This page tracks a search: what biaxial strain in the (100) plane brings the effective hole mass of W4TeSe7 (Cm) to 0.992 mₑ, to within 0.010 mₑ? The calculations use PBE+D3(BJ) in VASP 6.6.1. We pick the answer from -1.2, 0, +1.2 and +2.4 %, because those are the only settings we can run.

The first run, at 0 %, gives 0.899 mₑ.

The value is too low. With only one run we cannot tell the direction, so a second run at -1.2 % follows and gives 0.994 mₑ.

That is within the tolerance, so no further runs are needed.